### Density across crystals that contain fluorine: progress toward a match

We set out to find which of 12 crystals that contain fluorine has a density of 5.47 g/cm³, within 0.20 g/cm³, calculating the density with PBE in the unnamed plane-wave code for one candidate at a time. The table below gives the mean atomic mass of each candidate, which was known before the search began.

```
candidate    structure  mean atomic mass (u)
SiC2F           P6/mmm                 17.78
NaF               Fdd2                 20.99
KF         zinc blende                 29.05
La2SiF          P4/nmm                 81.23
W2F3            P6/mmm                 84.93
CdF3             Im-3m                 42.35
CaF        zinc blende                 29.54
TaCl3F            C2/m                 61.26
Ca7CuF16         Fm-3m                 27.00
Si2F3            Pm-3m                 22.63
As3F            P4/mmm                 60.94
Si4F            I4/mmm                 26.27
```

For crystals that contain fluorine, previous results indicate that the density tends to be higher where the mean atomic mass is higher, and the choice of the next candidate followed this trend. The first candidate was W2F3, whose density came out as 9.79 g/cm³. This is too high, so we turned next to a crystal with a lower mean atomic mass, namely CdF3, whose mean atomic mass is 42.35 u. It gave 5.44 g/cm³. With this result the sought crystal had been found, and no further candidates were examined.